**Looking through crystals that contain niobium for a set value of elastic constant C11**

Among 12 crystals that contain niobium, we look for one with an elastic constant C11 of 247.55 GPa, to within 10.00 GPa. Each candidate is calculated in turn, with PBEsol in the unnamed plane-wave code.

We start from known values. Earlier calculations give the following formation energies:

| candidate | structure | formation energy (eV/atom) |
|---|---|---|
| ScNbC2 | R-3m | -0.6934 |
| Nb4Sn3 | I4/mmm | -0.1855 |
| Ta6Nb | R-3 | 0.0041 |
| NbAlCoRh | P4mm | -0.5702 |
| HfNb2C3 | P-3m1 | -0.7731 |
| TaNb2N3 | R32 | -1.3345 |
| Zr2NbCN2 | P-3m1 | -1.3667 |
| Ta2NbW5 | I4/mmm | -0.0953 |
| Nb3Cu2 | I4/mmm | 0.0329 |
| Ta2NbGe3 | P-3m1 | -0.0126 |
| Ta3NbC4 | P4/mmm | -0.6753 |
| NbVRuC | P-6m2 | -0.3618 |

We can use a trend from earlier results. For crystals that contain niobium, the elastic constant C11 is mostly lower where the formation energy is higher.

Starting with Ta2NbW5, we get 425.87 GPa. The value is too high. Going to a higher formation energy, the next candidate is Nb3Cu2 at 0.0329 eV/atom, giving 245.13 GPa. So this is the crystal we wanted, and the search ends here.